## Search over biaxial strain in the (10-10) plane for a target in-plane stress in YScGa2O6 (P-3m1)

This section follows a search for the biaxial strain in the (10-10) plane that brings the in-plane stress of YScGa2O6 (P-3m1) to 7.334 GPa, with a tolerance of 0.800 GPa, based on PBEsol runs in VASP. Runs are available at -3, -1.5, +1.5 and +3 % and at no other settings, which means the setting in question can only be one of these.

Starting at −3 %, the calculation gives −8.454 GPa. It is known that more stretching needs more tensile stress. With the current value too low, this pointed the search toward +1.5 %, and the run there gave 3.887 GPa. From a straight line through the last two runs, the target should be reached at about +2.8 %. The next run is therefore made at +3 %, the nearest setting available, and gives 7.542 GPa. Since the value is within the tolerance, the search ends at this run, having used three runs in total.